The aim is to find, among 9 crystals of space group R3m, one with a band gap of 1.21 eV to within 0.10 eV. Each candidate is calculated in turn with r2SCAN in the unnamed code.

Below is the formation energy of each candidate, as obtained in earlier calculations.

| candidate | formation energy (eV/atom) |
|---|---|
| MoGeC2 | 0.540 |
| In7As5P2 | -0.382 |
| BaMgTi2O6 | -3.140 |
| CuCSN | 0.097 |
| Zr2Si3Ge3C2 | 0.170 |
| AlGa3Cd4As4S4 | -0.664 |
| Al7As5P2 | -0.660 |
| TiWBC | -0.520 |
| Ga7As5P2 | -0.471 |

Candidates are chosen using a trend seen in earlier results for crystals of space group R3m. Those with a higher formation energy mostly show a smaller band gap.

The calculation for Zr2Si3Ge3C2, the first candidate, yields a band gap of 0.00 eV.

Since the value is below the target, we turn to AlGa3Cd4As4S4, with a lower formation energy of -0.664 eV/atom. It returns 1.20 eV.

With this, the crystal that was looked for is found.